Candidates from crystals of space group R3m for a required density

Which of 9 crystals of space group R3m has a density of 5.2 g/cm³, within 0.2 g/cm³? The density is calculated with PW91 in ABINIT, one candidate at a time. Each candidate's mean atomic mass, known beforehand, is listed below.

```json
[
  {"candidate": "Mg2AsCl", "mean atomic mass (u)": 39.75},
  {"candidate": "HgZnTe2", "mean atomic mass (u)": 130.29},
  {"candidate": "ZnCdSe2", "mean atomic mass (u)": 83.93},
  {"candidate": "ZnHgSe2", "mean atomic mass (u)": 105.98},
  {"candidate": "MoSiC2", "mean atomic mass (u)": 37.01},
  {"candidate": "WSiC2", "mean atomic mass (u)": 58.99},
  {"candidate": "KNbO3", "mean atomic mass (u)": 36.00},
  {"candidate": "ZnCdTe2", "mean atomic mass (u)": 108.25},
  {"candidate": "Na3SI", "mean atomic mass (u)": 45.59}
]
```

In earlier results for crystals of space group R3m, a higher density was mostly found together with a higher mean atomic mass. This steers the choice.

Run 1: ZnHgSe2, with a density of 6.5 g/cm³. That is above the target. Moved to a lower mean atomic mass with ZnCdSe2, at 83.93 u. Result: 5.3 g/cm³. This is the crystal sought (target 5.2 g/cm³). Search stopped after two runs.